The aim was a strain normal to the plane of 1.4 % for ScGaInN3 (Imm2), to within 0.3 %, by adjusting the biaxial strain in the (001) plane. The calculations used PBEsol in VASP. Runs are possible at -2.4, -1.2, +1.2 and +2.4 % and at no other settings.

At -2.4 %, the calculation gives 3.0 %.

Because a crystal that is stretched in a plane usually gets thinner across it, and the current value is too high, the appropriate next step is -1.2 %. The run there gives 1.5 %.

That is close enough to the target of 1.4 %, and the search concludes after two runs.